The aim is to find which of 13 crystals of three elements has a density of 3.735 g/cm³, within 0.200 g/cm³, calculating one candidate at a time with PBE in VASP 6.6.1.

The mean atomic mass is already known for each candidate and is listed below.

```
candidate  structure  mean atomic mass (u)
Si6GeSn5        P3m1                    70
Nb2Ni3Ag        R-3m                    78
InCd2P          Cmcm                    93
TiSi2C3       P6_3mc                    23
BaHgO2          R-3m                    92
AlNiCu2         P2/m                    53
AlAuTe2         R-3m                   120
Zr2Al3In3      P-4m2                    76
Ni3RuSi2       P-3m1                    56
Mg14SiAs        Amm2                    28
Al6NiCu        P-6m2                    36
CaZn2Ga2      P4/nmm                    62
InCdSn2      Heusler                   116
```

The choice of candidates draws on earlier results for crystals of three elements, in which those with a higher mean atomic mass mostly show a higher density.

The search begins with Zr2Al3In3, which gives 6.269 g/cm³. Since the result is too high, Al6NiCu is chosen next for its lower mean atomic mass of 36 u, and it gives 3.854 g/cm³. That matches 3.735 g/cm³ closely enough, so the search stops after two runs.